Searching crystals that contain indium for a chosen formation energy

There are 10 crystals that contain indium to choose from. We want one whose formation energy is -1.666 eV/atom, to within 0.050 eV/atom. The formation energy is calculated for each candidate in turn, with MACE at the MACE-MPA-0+D3(BJ) level. Earlier calculations give the mean nearest-neighbour distance of each candidate. The table below lists them.

```json
[
  {"candidate": "YInCO (P6_3mc)", "mean nearest-neighbour distance (Å)": 2.24},
  {"candidate": "Lu2AlGaIn2N6 (Pm)", "mean nearest-neighbour distance (Å)": 2.19},
  {"candidate": "AlInCu2O4 (P-3m1)", "mean nearest-neighbour distance (Å)": 1.91},
  {"candidate": "In2TeSe (P-3m1)", "mean nearest-neighbour distance (Å)": 2.75},
  {"candidate": "In3AsP2 (P3m1)", "mean nearest-neighbour distance (Å)": 2.57},
  {"candidate": "GaIn2P3 (P3m1)", "mean nearest-neighbour distance (Å)": 2.46},
  {"candidate": "InO (I4/mmm)", "mean nearest-neighbour distance (Å)": 2.21},
  {"candidate": "AlGa3In2Sb6 (Cm)", "mean nearest-neighbour distance (Å)": 2.68},
  {"candidate": "Al2In2PN3 (Cm)", "mean nearest-neighbour distance (Å)": 2.02},
  {"candidate": "LiInBi8Te14 (P2/m)", "mean nearest-neighbour distance (Å)": 3.05}
]
```

We pick candidates using earlier results for crystals that contain indium. In that group, mean nearest-neighbour distances and formation energies mostly rise together. First up is Al2In2PN3, with a formation energy of -0.558 eV/atom. Above target. The next choice is AlInCu2O4, with a smaller mean nearest-neighbour distance of 1.91 Å. Its result is -1.653 eV/atom. This crystal matches the target within the tolerance. The search is done.